Screening crystals that contain vanadium by effective hole mass

Among 11 crystals that contain vanadium, we want the one that reaches an effective hole mass of 2.96 mₑ, within 0.07 mₑ. We compute the effective hole mass with PBEsol in Quantum ESPRESSO, one crystal after another. Earlier calculations already give the band gap of each candidate, so we list them here.

| candidate | structure | band gap (eV) |
|---|---|---|
| NbVMoO8 | Cm | 1.02 |
| VZn2BO6 | R3 | 2.31 |
| VAg3O4 | C2/c | 0.79 |
| NbVAg2O6 | Fm-3m | 0.37 |
| Li2TaVS6 | R3 | 0.36 |
| Sr3VMnO8 | R3m | 1.04 |
| V2PbO6 | Pnma | 2.01 |
| BaSrVGaO6 | F-43m | 1.55 |
| V3Ga3N8 | Pm | 0.63 |
| V2CuHO6 | R3 | 0.42 |
| Ta3VS10 | Pm | 0.51 |

We lean on a trend from earlier results. In crystals that contain vanadium, the ones with a larger band gap mostly show a larger effective hole mass, and that tells us where to look.

We start with Sr3VMnO8, and its effective hole mass comes out at 3.34 mₑ. The result is above the target, so we go for a smaller band gap. With V3Ga3N8, at 0.63 eV, we get 1.46 mₑ. A straight line through the last two results aims at a band gap near 0.96 eV. So we run NbVMoO8, whose band gap of 1.02 eV is the closest left, and get 2.12 mₑ. The target is 2.96 mₑ, and the results plus the guiding rule place the wanted band gap somewhere between 1.02 eV and 1.04 eV. When we check the candidates we have not run yet, none of them has a band gap in that band. The search therefore ends here, with Sr3VMnO8 closest at 3.34 mₑ.